Calculations with G0W0@LDA in ABINIT are used to find the pressure at which the minimum direct gap of SrO (rock salt) equals 5.425 eV to within 0.010 eV. Relaxed structures were taken from a prior step with PBEsol. Within this work, runs are possible at 0, 4, 8, 12 and 16 GPa and at no other settings.

With 0 GPa as the first setting, the result is 5.472 eV. A value that is too high at an end of the range leaves just one direction to go. So the search moves to 4 GPa. This run gives 5.428 eV. Here the tolerance is met, and the search stops after two runs in total.